The question is at which share of Al replaced by In the mean nearest-neighbour distance of ScAl3O6 (Cm) reaches 1.8840 Å, within 0.0060 Å. I answered it with PBEsol calculations in VASP. Runs are restricted to the following settings: 0, 33.3, 66.7 and 100 %.

At 0 %, the first calculation gives 1.8681 Å.

The opening run was at the limit of the settings and gave too low a value. All other settings are therefore on the same side, and 66.7 % came next. It returned 1.9815 Å.

Since the results at 0 % and 66.7 % bracket the target, I ran 33.3 % next, which lies between them. It gives 1.8984 Å.

The search ends without a match. The results for 0 % and 33.3 %, which are adjacent settings, bracket 1.8840 Å, yet both miss the tolerance. Best is 33.3 % with 1.8984 Å, and interpolating linearly gives about 17 %.